# Selecting a crystal from the crystals of space group Pmma that contain tungsten by its shear modulus

We sought which of 8 crystals of space group Pmma that contain tungsten has a shear modulus of 64 GPa, within 4 GPa, calculating the shear modulus one candidate at a time with PET-OMAD-S in UPET 0.3.1. The following table collects the mean nearest-neighbour distances of the candidates, which are known from earlier calculations.

```
candidate  mean nearest-neighbour distance (Å)
PtW                                     2.7306
ZrHfV2W2                                2.7603
ZrTiTa2W2                               2.7480
ZrHfTa2W2                               2.8396
ZrHfNb2W2                               2.8471
Nb3W                                    2.7771
HfTiW2O8                                1.9907
IrW                                     2.7126
```

Since earlier results for crystals of space group Pmma that contain tungsten show that a larger mean nearest-neighbour distance mostly goes with a lower shear modulus, the candidates are chosen with this in mind.

For the first candidate, ZrHfV2W2, the calculation gives 44 GPa. Since the result falls short of the target, we moved to a smaller mean nearest-neighbour distance and calculated IrW (2.7126 Å), obtaining 165 GPa. The value lies above the target, and the next candidate, ZrTiTa2W2, has a larger mean nearest-neighbour distance of 2.7480 Å. It yields 63 GPa. ZrTiTa2W2 reaches 63 GPa and thus meets the target, after a total of three runs.